Adjusting biaxial strain in the (100) plane to reach a target volume per atom in Ga3As2P (Pmm2)

For Ga3As2P (Pmm2), the biaxial strain in the (100) plane is varied until the volume per atom comes to 23.299 Å³ within 0.070 Å³, with each run calculated by PET-OMat-S in UPET 0.3.1. At present, the calculations can be carried out at 0, +1, +2 and +3 % only.

The first run, at +2 %, gives 23.495 Å³.
So far the result is too high. It is known that stretching a crystal usually gives it more volume. Following this, the search moves to 0 % and obtains 22.790 Å³.
From the last two runs, a straight line puts the target at about +1.4 %. Closest to that is +1 %, with a result of 23.133 Å³.
No available setting gives a result within the tolerance. The target 23.299 Å³ falls between the results for +1 % and +2 %, two neighbours, and +1 % comes closest at 23.133 Å³. Interpolating in a straight line gives about +1.5 %.